To find where the volume per atom of Re3B (Cmcm) comes to 12.384 Å³, within 0.020 Å³, we vary the pressure and calculate each setting with PBE in VASP 6.6.1. Each candidate setting must come from this list: 0, 3, 6 and 9 GPa.

Starting at 0 GPa, we get 12.533 Å³. The value so far is too high. Since pressure lowers the volume per atom, the next run moves to 6 GPa, which gives 12.340 Å³. The target lies between the results at 0 GPa and 6 GPa, so we try 3 GPa in between. It gives 12.434 Å³. The search ends without a match. Settings 3 GPa and 6 GPa sit next to each other and their results enclose the target of 12.384 Å³, but each falls outside the tolerance. The best available is 6 GPa, giving 12.340 Å³. Interpolating linearly between the two puts the target at roughly 4.6 GPa.

Every run mentioned so far appears in the table below, listed in the order it took place.

| pressure (GPa) | volume per atom (Å³) |
|---|---|
| 0 | 12.533 |
| 6 | 12.340 |
| 3 | 12.434 |